## Finding a crystal with a target effective electron mass among crystals of space group Pmm2

Among 16 crystals of space group Pmm2, the goal is an effective electron mass of 0.769 mₑ, within 0.020 mₑ. Candidates are calculated individually with PBEsol using VASP.

From earlier calculations, the minimum direct gap of each candidate is already known:

| candidate | minimum direct gap (eV) |
|---|---|
| YSc2InN4 | 0.66 |
| RbYSO | 1.41 |
| LiInSi2O6 | 3.02 |
| LiZr2BiS6 | 1.43 |
| NbPb2SbO6 | 1.07 |
| SrMgHfTiO6 | 2.74 |
| SrMgHfPbO6 | 1.87 |
| ScAuSn2O6 | 1.08 |
| Sr2TaBiO6 | 2.13 |
| BaZr2SnO6 | 2.96 |
| BaHf2SnO6 | 3.18 |
| CaHf2PbO6 | 3.25 |
| B4SbAsP2 | 0.73 |
| Hf3GeO8 | 2.08 |
| Ta3SbO10 | 1.89 |
| Ti2SnPb3O9 | 1.99 |

Earlier results show that, for crystals of space group Pmm2, those with a larger minimum direct gap mostly have a larger effective electron mass. The choice of candidates follows this.

1. I started with NbPb2SbO6, whose effective electron mass comes out as 0.495 mₑ.
2. Too low, so the next choice is LiZr2BiS6, whose minimum direct gap is larger at 1.43 eV. The result is 0.557 mₑ.
3. From a straight line through the two most recent results, the target should sit at a minimum direct gap of about 2.66 eV. The best match left is SrMgHfTiO6 at 2.74 eV, giving 0.768 mₑ.

This crystal matches the target within tolerance, which ends the search.